## Search for the strain along [100] under uniaxial stress that gives TaNbAsP (Imm2) the wanted volume per atom

For TaNbAsP (Imm2), the strain along [100] under uniaxial stress was sought at which the calculated volume per atom equals 16.927 Å³ within 0.009 Å³. All runs used PET-OMat-S in UPET 0.3.1. At -1, 0, +1 and +2 %, and at no other setting, runs could be performed.

A value of 16.983 Å³ is obtained in the first run, at +2 %. The value obtained so far is too high. Since stretching a crystal usually gives it more volume, the next run uses 0 %, which gives 16.866 Å³. A linear estimate from the last two points puts the target near +1.0 %, so the next run is at +1 %, the closest available setting. It yields 16.923 Å³. That is close enough to 16.927 Å³, and the search concludes after three runs.